A density of 7.26 g/cm³, within 0.30 g/cm³, is sought among 11 crystals that contain iodine. For this purpose, the candidates are calculated individually with VASP at the PBE level.

For all candidates, the mean atomic mass is available beforehand. The values are listed below.

| candidate | mean atomic mass (u) |
|---|---|
| Rh2I (P6/mmm) | 110.91 |
| Na4IN (P2/m) | 38.81 |
| Sm4TaI (P4/mmm) | 151.55 |
| OsI (CsCl type) | 158.56 |
| HgPI3 (cubic perovskite) | 122.45 |
| MgS2I3 (P4/mmm) | 78.19 |
| AgSn2SeI3 (P4mm) | 114.99 |
| Au2I (R-3m) | 173.61 |
| Cd2I3 (Pmmm) | 121.10 |
| NaTmI4 (P4/mmm) | 116.59 |
| BeSnI3 (cubic perovskite) | 101.68 |

Candidates were chosen with reference to earlier results for crystals that contain iodine, which show that a higher mean atomic mass mostly goes with a higher density.

For HgPI3, the first candidate, the density is calculated to be 5.83 g/cm³. This result is too low, so a crystal with a higher mean atomic mass is taken next: Sm4TaI, with a mean atomic mass of 151.55 u. It gives 7.41 g/cm³. This is within the tolerance of the target, 7.26 g/cm³, and this crystal is therefore identified as the one sought. The search ended after two runs.